# Identifying a crystal with a specified maximum zone-centre phonon frequency without LO shift among crystals that contain niobium

The task is to identify, among 12 crystals that contain niobium, one with a maximum zone-centre phonon frequency without LO shift of 768.66 cm⁻¹ within 20.00 cm⁻¹. Calculations with PBEsol in the unnamed plane-wave code are carried out for one candidate at a time.

Earlier calculations provide the volume per atom for every candidate, as set out in the following table.

```json
[
  {"candidate": "NbNi4P2", "structure": "P4_2/mnm", "volume per atom (Å³)": 11.45},
  {"candidate": "TaNb3O8", "structure": "Cmmm", "volume per atom (Å³)": 11.66},
  {"candidate": "Nb2PtSi2", "structure": "Immm", "volume per atom (Å³)": 15.09},
  {"candidate": "NbPtRh2", "structure": "P4/mmm", "volume per atom (Å³)": 14.57},
  {"candidate": "TiNbCr2O8", "structure": "Cmmm", "volume per atom (Å³)": 10.23},
  {"candidate": "Nb2PC", "structure": "P6_3/mmc", "volume per atom (Å³)": 13.33},
  {"candidate": "Nb3SnPb2O9", "structure": "P-3m1", "volume per atom (Å³)": 13.13},
  {"candidate": "NbMoSi", "structure": "P-62m", "volume per atom (Å³)": 15.12},
  {"candidate": "NbGaO4", "structure": "I-4m2", "volume per atom (Å³)": 12.16},
  {"candidate": "NbTlO4", "structure": "P2/c", "volume per atom (Å³)": 12.77},
  {"candidate": "NbGaRhRu", "structure": "P4mm", "volume per atom (Å³)": 14.44},
  {"candidate": "NbMo3", "structure": "Immm", "volume per atom (Å³)": 15.80}
]
```

The choice among the candidates draws on earlier results for crystals that contain niobium, in which those with a larger volume per atom mostly have a lower maximum zone-centre phonon frequency without LO shift.

The search started from NbMo3, for which the calculated maximum zone-centre phonon frequency without LO shift is 269.03 cm⁻¹.

The last result is too low, so a crystal with a smaller volume per atom was taken next: NbNi4P2, with a volume per atom of 11.45 Å³. It gave 435.88 cm⁻¹.

The result lies below the target. Accordingly, TiNbCr2O8 was selected, whose volume per atom of 10.23 Å³ is smaller. Its calculation yielded 781.36 cm⁻¹.

This crystal meets the requirement, and the search is accordingly closed.